We search 15 crystals of space group Pnma for a mean nearest-neighbour distance of 2.55 Å, within 0.03 Å, calculating one candidate after another with PBEsol as implemented in the unnamed code. Each candidate's mean atomic mass is known in advance, as the following table shows.

```
candidate  mean atomic mass (u)
HfO2                      70.16
ZrRuSi                    73.46
LaLuS3                    82.01
Ag2HIO                    71.93
ZrPtSi                   104.80
MgH2                       8.77
CuPSe                     57.83
CaCl2                     36.99
RbTlTe                   139.15
Y3NbO7                    42.87
Pd3P                      87.56
NiGe                      65.66
NiB                       34.75
CuSbS2                    62.36
LaTa3O9                   63.52
```

For crystals of space group Pnma, a higher mean atomic mass has mostly gone along with a larger mean nearest-neighbour distance in earlier results. That trend guides which candidate to try.

We begin with Y3NbO7, whose mean nearest-neighbour distance comes out as 2.08 Å. Since the result is below the target, the next candidate should have a higher mean atomic mass. We pick LaLuS3 (82.01 u), which gives 2.66 Å. A linear estimate from the last two results points to a mean atomic mass near 74.59 u. The nearest remaining candidate is ZrRuSi, at 73.46 u, which yields 2.55 Å. The result of 2.55 Å for ZrRuSi is close enough to 2.55 Å, so we stop here after three runs.